The aim is to find the pressure at which Sn (diamond) attains a mean nearest-neighbour distance of 2.776 Å, to within 0.005 Å. Calculations with LDA in VASP 6.6.1 provide the answer. Only the settings 0, 1.5, 3 and 6 GPa enter the calculations, so the answer must come from among them.

Starting at 0 GPa, we find 2.805 Å. The value so far is too high. Since pressure usually brings the atoms closer together, the search moves to 1.5 GPa, which gives 2.776 Å. With this result inside the tolerance, the search concludes.